The task is set for AuHgPbP2 (Cm). At which strain along [001] under uniaxial stress does its density come to 10.18 g/cm³, within 0.01 g/cm³? Calculations with PBEsol in GPAW are used to answer this. No settings other than -3.6, -2.4, -1.2 and 0 % can be used for the runs.

First, 0 % is tried. It gives 10.08 g/cm³.
-2.4 % is chosen next. The reason is that the current value is too low and stretching a crystal usually lowers its density. The run at -2.4 % gives 10.16 g/cm³.
The step went the right way. It fell short, so -3.6 % is taken next. It gives 10.21 g/cm³.
Between -3.6 % and -2.4 %, no further settings are available. The target of 10.18 g/cm³ falls between their results, but neither is within the tolerance. The closer value, 10.16 g/cm³, is given by -2.4 %. By a straight line between the two results, the target would be reached at about -2.9 %.